Tuning the minimum direct gap of AlBN2 (R3m) by strain along [0001] under uniaxial stress

Aim: find the strain along [0001] under uniaxial stress at which AlBN2 (R3m) has a minimum direct gap of 3.843 eV (tolerance 0.004 eV). Method: PBEsol, run in Quantum ESPRESSO. Possible settings for the runs: -1, -0.5, 0, +0.5 and +1 % only.

Run 1, at 0 %, gives 3.824 eV.

That is below the target. With only one point the direction is unclear, so a second run at -1 %, giving 3.865 eV.

The last two runs, joined by a straight line, meet the target at roughly -0.46 %. Using -0.5 %, the nearest available, gives 3.845 eV.

That meets the target of 3.843 eV within tolerance. No further runs needed.